## Screening of films with (100) faces for a chosen ionisation energy

The question is which of 12 films with (100) faces has an ionisation energy of 4.468 eV, within 0.200 eV. The ionisation energy is calculated with AM05 in SIESTA, one candidate at a time. The mean nearest-neighbour distance of each candidate is known from earlier calculations. The values are listed below.

| candidate | crystal structure | film | mean nearest-neighbour distance (Å) |
|---|---|---|---|
| NbCuO3(100) | C2/m | 5.1 Å | 1.8416 |
| BaIF(100) | P4/nmm | 6.9 Å | 2.8852 |
| Cd2SeS(100) | Pmn2_1 | 6.4 Å | 2.5237 |
| SrZnNF(100) | P4/nmm | 3.7 Å | 2.2044 |
| GaIn4As4P(100) | I-4m2 | 8.4 Å | 2.5663 |
| Ga2O3(100) | – | 12 Å, Ga at the surface | 1.8812 |
| TiSnO4(100) | I-4m2 | 5.8 Å | 1.9300 |
| Cs5Sr2Sb3(100) | I4/mmm | 11.7 Å | 3.5828 |
| AlGa3O6(100) | – | 12 Å, Al at the surface | 1.8691 |
| ZrHfO4(100) | P2_1 | 10.1 Å | 2.0519 |
| Si3Sn2C(100) | Imm2 | 11.2 Å | 2.1551 |
| Ga3InO6(100) | – | 12 Å, In at the surface | 1.8985 |

For films with (100) faces, earlier results link the mean nearest-neighbour distance to the ionisation energy. A larger mean nearest-neighbour distance mostly means a lower ionisation energy. Candidates are chosen accordingly.

1. ZrHfO4(100) is calculated first. It gives 6.838 eV.
2. The last result is too high. A crystal with a larger mean nearest-neighbour distance is next. This is GaIn4As4P(100), with a mean nearest-neighbour distance of 2.5663 Å. It gives 4.803 eV.
3. The value lies above the target. So the next candidate should have a larger mean nearest-neighbour distance. BaIF(100) is chosen, at 2.8852 Å. Its result is 4.465 eV.

Its value meets the target of 4.468 eV within the tolerance. The search stops with this crystal.